For Zn3Sb2P4 (P-43m), the share of Zn replaced by Cd is sought at which the mean nearest-neighbour distance equals 2.55 Å, within 0.01 Å. Calculations with SevenNet-0, carried out in SevenNet 0.13.0, provide the answer. It should be understood that results can be obtained solely at 0, 33.3, 66.7 and 100 %.

The search begins at 33.3 %, where the value obtained is 2.57 Å.

Being too high, this value calls for a second run, since the direction of change cannot be inferred from one result. At 66.7 % the value is 2.58 Å.

The preceding step led away from the target. At 0 %, on the other side, the value obtained is 2.55 Å.

This result agrees with the target of 2.55 Å within the tolerance, and the search ends after three runs.